# Target band gap for AlGaCu2O4 (P-3m1): search over biaxial strain in the (0001) plane

Calculations with PBEsol in ABINIT 10.8.3 are used to determine the biaxial strain in the (0001) plane at which the band gap of AlGaCu2O4 (P-3m1) equals 1.396 eV, within 0.006 eV. Calculations are available only at the following settings: -1.2, 0, +1.2 and +2.4 %.

Starting at 0 %, the calculation returns 1.368 eV. Too low so far. The direction cannot be inferred from a single run, so the next run is at -1.2 %, with a result of 1.394 eV. This is within the tolerance, and the search was stopped after two runs.